### Which of the films that contain copper has the wanted work function

Among 11 films that contain copper, we look for a work function of 4.5 eV with a tolerance of 0.1 eV. The work function of each candidate is calculated with r2SCAN in VASP, one at a time. The table below lists the mean nearest-neighbour distance for each candidate. These values come from earlier calculations.

\begin{tabular}{lrrr}
\hline
candidate & crystal structure & film & mean nearest-neighbour distance (Å) \\
\hline
AlCuAg(100) & I4mm & 6.3 Å & 2.536 \\
Cu2Ag(10-10) & P-3m1 & 4.7 Å & 2.489 \\
CuAuSnBi(11-20) & P3m1 & 8.7 Å & 2.666 \\
Mg2Cu2SnSb(100) & Pmn2\_1 & 6.5 Å & 2.607 \\
CrCuS2(11-20) & R3m & 3.5 Å & 2.223 \\
Ti2Cu(001) & I4/mmm & 10.6 Å & 2.670 \\
Mg2Cu(010) & Fddd & 6.7 Å & 2.593 \\
TiCu2AgW(110) & I4mm & 5.7 Å & 2.608 \\
CuAsS(010) & Pnma & 7.5 Å & 2.237 \\
CuPt(100) & C2/m & 10.6 Å & 2.563 \\
MgAl2Cu(001) & Cmcm & 3.5 Å & 2.511 \\
\hline
\end{tabular}

The choice is guided by earlier results for films that contain copper. In these, the crystals with a larger mean nearest-neighbour distance mostly have a smaller work function.

We start with TiCu2AgW(110), which gives 4.2 eV.

Too low. Following the rule of thumb, we pick MgAl2Cu(001), with a smaller mean nearest-neighbour distance of 2.511 Å. The result is 4.2 eV.

The value is short of the target, so a crystal with a smaller mean nearest-neighbour distance comes next. For Cu2Ag(10-10), with 2.489 Å, the result is 4.5 eV.

The target is met by Cu2Ag(10-10), with 4.5 eV.